At which share of In replaced by Al does the lattice parameter c of InCuO2 (R-3m) reach 17.32 Å, within 0.02 Å? Calculations with r2SCAN in the unnamed code answer this. Runs could be performed at 0, 33.3, 66.7 and 100 % and at no other settings.

Starting at 100 %, the value obtained is 16.94 Å.

With the first run placed at the extreme end of the range and its result too low, the search could only move in one direction. 66.7 % was therefore tried next, giving 17.06 Å.

The direction was right, the distance not. At 0 %, further along, the value is 17.32 Å.

That result is within the tolerance, and no further runs were needed.